The question here is which biaxial strain in the (11-20) plane gives Tl3AsS3 (R3m) an in-plane stress of -0.436 GPa, to within 0.040 GPa. Calculations with PBEsol, run in VASP, are used to answer it. The possible settings for a run are limited to -2, -1, +1 and +2 %, so the answer has to be found among these values.

At -2 %, the starting point, the calculation gives -0.512 GPa. Because more stretching needs more tensile stress, a result that is too low tells us which side to search next. The protocol takes +1 % and obtains 0.369 GPa. With the target between the values at -2 % and +1 %, the next setting is -1 %, which lies between them. The result is -0.414 GPa. At -1 %, with -0.414 GPa, the target is met, after three runs in total. If the runs are interpolated, the setting for exactly -0.436 GPa comes out at roughly -1.22 %.